### Screening crystals that contain sulfur by band gap

Goal: among 10 crystals that contain sulfur, find one whose band gap is 1.60 eV within 0.03 eV. Method: r2SCAN calculations in VASP, one candidate after another. All structures had first been relaxed with HSE06+D3. The properties were then calculated with another method. We already know the mean atomic mass of each candidate. These values are listed here.

```
candidate       structure  mean atomic mass (u)
Bi3Sb3Te3Se4S2         P1                 117.0
BiSb5Te3Se4S2          P1                 105.4
H2C9S2I2N2            P-1                  26.8
Bi6Te3Se4S2            Cm                 134.4
SnS2                 R-3m                  60.9
WS2              P6_3/mmc                  82.7
Bi6Te3Se4S2           P-1                 134.4
WS2                   R3m                  82.7
H4CSN2            P-42_1m                   9.5
Bi4Sb2Te3Se4S2        P-1                 122.8
```

For crystals that contain sulfur, earlier results give a useful rule: when the mean atomic mass is higher, the band gap is mostly smaller. The choice below follows this rule.

1. The first calculation is for Bi3Sb3Te3Se4S2 and gives 0.91 eV.
2. The result is below the target. The next choice is a crystal with a lower mean atomic mass: WS2 (P6_3/mmc), at 82.7 u. It gives 1.23 eV.
3. To raise the result, we choose a lower mean atomic mass. The candidate SnS2 (60.9 u) gives 1.60 eV.

No further crystals need to be checked, because this result is within the tolerance. This crystal is the one that was looked for.